This search finds the biaxial strain in its plane for which the band gap of LaBiS2O (single layer) equals 0.922 eV within 0.004 eV. Calculations: PBE, VASP. We can only run the calculations at 0, +1, +2 and +3 %.

We start at +1 %. The result is 0.943 eV. This is too high. One run does not show which way to go, so we try +3 %. It gives 1.005 eV. From the last two runs, a straight line hits the target at roughly +0.3 %. At 0 %, the closest setting, the result is 0.924 eV. The value is close enough. The search ends after three runs.